The task is to find, among 9 crystals that contain sulfur, a crystal whose effective electron mass is 0.13 mₑ to within 0.01 mₑ. Each candidate is calculated separately using CP2K 2026.2 with LDA.

For each candidate, the minimum direct gap from earlier calculations is listed below.

```
candidate          minimum direct gap (eV)
Al2GaInS6 (R3)                        1.75
Sn4Se3S5 (R3m)                        0.47
As2Te2S (R-3m)                        0.59
Cd6Te2SeS3 (Pmm2)                     0.39
Zr2SN2 (P6_3/mmc)                     1.56
YGaCu2S4 (I-4)                        1.40
Zn2SeS (R3m)                          1.39
CdS (zinc blende)                     0.86
YBiSe2S (R3m)                         1.06
```

I used a trend from earlier results for crystals that contain sulfur. Those with a larger minimum direct gap mostly also have a larger effective electron mass.

The first calculation, for As2Te2S, gives 0.09 mₑ. Since the result is too low, I moved to CdS, whose minimum direct gap is larger at 0.86 eV. The result is 0.10 mₑ. Drawing a straight line through the two latest results suggests a minimum direct gap of roughly 1.67 eV. The closest remaining crystal is Al2GaInS6, at 1.75 eV, which yields 0.15 mₑ. From a linear estimate over the last two runs, the minimum direct gap should be about 1.39 eV. The closest remaining candidate is Zn2SeS at 1.39 eV, which gives 0.13 mₑ. This crystal meets the target of 0.13 mₑ, and I stopped the search here.